At which strain along [001] under uniaxial stress does the transverse strain of ZnPt6Sn (P4/mmm) come to -0.449 %, to within 0.100 %? Calculations with PET-OMat-S in UPET are used to find out. Settings other than -2.4, -1.2, +1.2 and +2.4 % cannot be run.

The search starts at -1.2 %, with a result of 0.529 %. So far the value is too high. It is known that a crystal that is stretched in one direction usually shrinks across it. The next setting is therefore +2.4 %, which gives -0.937 %. A straight line through the last two points meets the target at about +1.2 %, so the next run is at +1.2 %, the nearest available setting. It gives -0.482 %. The deviation from the target is within the tolerance, which ends the search.